A target formation energy among crystals of three elements

This search looks for a crystal with a formation energy of -2.97 eV/atom, within 0.10 eV/atom, among 10 crystals of three elements. The formation energy is calculated with r2SCAN in the unnamed plane-wave code, one candidate at a time.

The mean atomic mass of every candidate is already known and is listed below.

| candidate | structure | mean atomic mass (u) |
|---|---|---|
| SrCaO2 | P-3m1 | 39.92 |
| SrRuO3 | I4/mcm | 47.34 |
| ZrHfH4 | Fd-3m | 45.62 |
| YScSn | I4/mmm | 84.19 |
| CaTeO4 | Cmcm | 38.61 |
| NaTlTe2 | I-4m2 | 120.64 |
| Ga2In5P7 | R3m | 66.45 |
| NiPt3Si4 | Pm | 94.53 |
| YGaO3 | R3c | 41.33 |
| CuAsS2 | Pnma | 50.65 |

For crystals of three elements, earlier results show a trend. Where the mean atomic mass is higher, the formation energy is mostly higher. The choice of candidates follows this trend.

The search begins with SrRuO3, which gives a formation energy of -2.05 eV/atom. The result lies above the target. The search moves to a lower mean atomic mass. The next candidate is SrCaO2, with 39.92 u. It yields -2.96 eV/atom. The target of -2.97 eV/atom is met by this crystal. The search stops after two runs.